**A target effective electron mass among crystals of three elements**

Using PBE in GPAW, I calculate the effective electron mass of one candidate at a time until one of 9 crystals of three elements reaches 0.11 mₑ, within 0.02 mₑ. For the structures themselves I relied on a prior relaxation with PBEsol. The following table lists the minimum direct gap for every candidate, as known from earlier calculations.

| candidate | structure | minimum direct gap (eV) |
|---|---|---|
| ZrHf3O8 | C222 | 4.3 |
| GaHO2 | Pmn2_1 | 3.5 |
| In4GeO8 | C2/m | 1.4 |
| Mg3ZnSe4 | P3m1 | 2.0 |
| Y3ClO4 | P4/mmm | 2.1 |
| NaAgCl2 | P-3m1 | 1.6 |
| Si4PbC5 | I-4 | 2.4 |
| Si2CO6 | C222 | 6.2 |
| Cd6SeS5 | Cm | 1.0 |

Earlier results for crystals of three elements show that those with a larger minimum direct gap mostly have a larger effective electron mass. I use this to guide my choice. First I calculate Y3ClO4, which gives 0.53 mₑ. That is too high, so I turn to a crystal with a smaller minimum direct gap: Cd6SeS5, whose minimum direct gap is 1.0 eV. It gives 0.12 mₑ. This is the crystal I was looking for, so the search ends here.